**The strain along [1-100] under uniaxial stress at which Ti2CN (R-3m) reaches a target Fermi velocity**

The aim is to find the strain along [1-100] under uniaxial stress at which the Fermi velocity of Ti2CN (R-3m) reaches 5.977 ×10⁵ m/s, to within 0.006 ×10⁵ m/s. This is determined from calculations with PBE in SIESTA. The settings open to calculation are limited to -2.4, -1.2, 0, +1.2 and +2.4 %.

A first run at +2.4 % yields 5.854 ×10⁵ m/s. A value below the target from the first run, taken at an end of the range, leaves only one direction open. Next in that direction is +1.2 %, with a result of 5.903 ×10⁵ m/s.

The change was in the right direction but insufficient. At −1.2 %, further along, the result is 5.988 ×10⁵ m/s. The target lies between the results at −1.2 % and +1.2 %, so the next run is at 0 %, between the two. It gives 5.956 ×10⁵ m/s. The search ends without a match. Settings −1.2 % and 0 % are neighbours whose results bracket 5.977 ×10⁵ m/s, yet both fall outside the tolerance. Of the two, −1.2 % comes closest at 5.988 ×10⁵ m/s. Linear interpolation puts the target at roughly −0.8 %.